# Which of the crystals that contain magnesium has the wanted minimum direct gap?

Which of 10 crystals that contain magnesium has a minimum direct gap of 4.80 eV, within 0.20 eV? We calculate the minimum direct gap for one candidate at a time with r2SCAN in VASP 6.6.1.

From earlier calculations, we have the following values of mean nearest-neighbour distance for the candidates.

```
candidate,mean nearest-neighbour distance (Å)
MgSnB2O6 (R-3),1.521
CaMg2SbN (P4/mmm),2.420
Mg2SiSnO6 (R3),1.878
Mg4HfSiO8 (C2/m),1.894
Mg2Hg2SeS3 (P3m1),2.515
Mg7CdO8 (P3m1),1.982
MgZn2GaInO6 (Pm),1.966
Mg2Pb (antifluorite),2.955
KMgP (P4/nmm),2.885
MgZn4O5 (Cm),1.968
```

Among crystals that contain magnesium, earlier results indicate that the mean nearest-neighbour distance and the minimum direct gap tend to move in opposite directions. This is used to guide the choice.

Starting with MgZn2GaInO6, the calculation gives 1.38 eV. With the result below the target, we try MgSnB2O6, whose mean nearest-neighbour distance of 1.521 Å is smaller. Its result is 4.76 eV. So this crystal is the one sought, found in two runs.